## The share of Cd replaced by Mg that gives ZnCdO2 (P-4m2) a chosen transverse speed of sound

The task is to find a share of Cd replaced by Mg for ZnCdO2 (P-4m2). At that share of Cd replaced by Mg, the transverse speed of sound should be 2.10 km/s, within 0.06 km/s. Calculations with MACE-MPA-0 in MACE answer this. The settings at which a calculation may be performed are restricted to 0, 33.3, 66.7 and 100 %.

At 100 %, the first run yields 3.26 km/s.

The first value was too high. It came from a setting at the end of the range. Every other setting lies on the same side. We try 66.7 % and get 2.75 km/s.

A linear estimate puts the target near 24 %. The nearest setting available is 33.3 %. There the result is 2.39 km/s.

A straight line through the last two runs reaches the target at about 6 %. The nearest available setting is 0 %. It gives 2.11 km/s.

The target is met within the tolerance. That ends the search after four runs.